### Finding the biaxial strain in the (001) plane that gives TaW2 (Fmmm) the right strain normal to the plane

To settle which biaxial strain in the (001) plane yields a strain normal to the plane of 2.043 % for TaW2 (Fmmm), within 0.200 %, a series of EAM calculations was run in LAMMPS 22 Jul 2025. Runs are available at -2.4, -1.2, +1.2 and +2.4 % and at no other settings.

A first calculation at +1.2 % yields −1.010 %. So far the result is too low. Physics offers a guide here: a crystal that is stretched in a plane usually gets thinner across it. Following that hint, the next run uses −1.2 % and yields 1.002 %. Fitting a straight line to the last two points puts the target near −2.4 %. At −2.4 %, the nearest setting available, the result is 2.011 %. This is within the tolerance of the target value, so no further runs are needed.